Our task is to find the biaxial strain in the (0001) plane for which the density of states near the Fermi level of TaSe2 (CdI2 type) comes to 0.574 states/eV per atom, allowing a deviation of 0.005 states/eV per atom. The calculations are done with rev-vdW-DF2 in VASP. The available settings are -2, -1, 0, +1 and +2 %. Any answer therefore has to be one of these values.

To start, we try 0 %, which gives 0.514 states/eV per atom. The value is below the target. With only one point we cannot yet say in which direction to move, so we try +2 % next and get 0.577 states/eV per atom. That is close enough to the target of 0.574 states/eV per atom, and no further runs were needed. In total the search took two runs. Interpolated between the runs we have, a value of exactly 0.574 states/eV per atom lies at about +1.90 %.